In this example we want to find the biaxial strain in the (0001) plane at which the volume per atom of AlSb (wurtzite) comes to 30.44 Å³, within 0.03 Å³. We answer this with calculations using SevenNet-l3i5 in SevenNet. Only -0.5, 0, +0.5 and +1 % are available as settings for the runs, and any answer must be chosen from among them.

At 0 %, the starting point of the search, the result is 30.26 Å³. With a value that is too low, we can use what physics tells us to pick the next setting. In this case stretching a crystal usually gives it more volume, which points toward +1 %, and that setting gives 30.62 Å³. The last two runs define a straight line that crosses the target at around +0.50 %. At +0.5 %, the closest setting to that, the result is 30.44 Å³. The result lies within the tolerance, which means the search is finished. Reaching 30.44 Å³ took three runs.